We want the biaxial strain in the (001) plane that brings the minimum direct gap of SiS2 (I-42d) to 4.682 eV, to within 0.007 eV. Calculations with G0W0@PBE in ABINIT 10.8.3 are used to find it. The crystal structures were relaxed beforehand with PBE, a different method from the one used for these values. Runs are limited to -0.8, 0, +0.8 and +1.6 %, and no other setting can be chosen.

The search begins with a run at 0 %, which gives 4.732 eV. Since the result is too high and a single point says nothing about the direction, we add a run at +0.8 %, which gives 4.778 eV. A straight line through the last two runs reaches the target at about -0.87 %. The nearest setting available is -0.8 %, which gives 4.682 eV. That is close enough to 4.682 eV to fall within the tolerance, and the search stops after three runs.